The question: at which share of Sr replaced by Ba does the lattice parameter a of Sr2ZrO4 (I4/mmm) reach 4.1350 Å, within 0.0040 Å? Calculations with r2SCAN in VASP answer it. Only the settings 0, 25, 50, 75 and 100 % are open to us.

At 25 %, the first run yields 4.1427 Å.
This value is too high. One run does not show which way to go. So a second run is made at 50 %, and it gives 4.1616 Å.
The last step went the wrong way. So the next run is at 0 %, on the other side. It gives 4.1228 Å.
The target of 4.1350 Å is bracketed by 0 % and 25 %. There is no setting between these two. Neither result is within the tolerance. We report 25 % as closest, with 4.1427 Å. A straight line between the two results hits the target at roughly 15 %.